The aim is the strain along [001] under uniaxial stress that brings the minimum direct gap of BaZr2PbO6 (Pmm2) to 4.246 eV, within 0.006 eV. Calculations with r2SCAN in VASP 6.6.1 answer this. The structures had been relaxed with LDA before these calculations. Calculations are available only at -1.5, 0, +1.5 and +3 %.

At 0 %, the first run yields 4.235 eV. The value is too low. Since a single run gives no direction, a second run follows at +1.5 %, giving 4.265 eV. The target of 4.246 eV falls between the results for 0 % and +1.5 %, two adjacent settings, and no available setting reaches it within tolerance. The closest run is 0 %, giving 4.235 eV. Straight-line interpolation puts the target at roughly +0.6 %.